### Finding the biaxial strain in the (0001) plane that gives Zr2Fe3Ge (P6_3/mmc) the wanted density

Using LDA in VASP 6.6.1, I vary the biaxial strain in the (0001) plane until the density of Zr2Fe3Ge (P6_3/mmc) is 8.73 g/cm³ to within 0.02 g/cm³. The settings open to me are -3.6, -2.4, -1.2 and 0 %, and nothing else.

The first run, at 0 %, gives 8.49 g/cm³. The current value is too low, and stretching a crystal usually lowers its density. That points me to -2.4 %, which came out at 8.73 g/cm³. Good enough: the result is within tolerance, and I made two runs in total.